Which share of Br replaced by S gives TiBr4 (C2/c) a lattice parameter a of 11.6545 Å, within 0.0300 Å? To find out, we ran PBE+D3(BJ) calculations in VASP at several settings. The available settings for this search are 0, 4.17, 6.25 and 12.5 %, so the answer has to be taken from these alone.

The first run, at 6.25 %, gives 11.9564 Å. The value is above the target. Since one run alone does not indicate the direction, we try 4.17 %, which gives 12.1128 Å.

A straight line through the last two runs reaches the target at about 10.3 %. The nearest available setting is 12.5 %, which gives 11.6582 Å. This lies within the tolerance, which completes the search.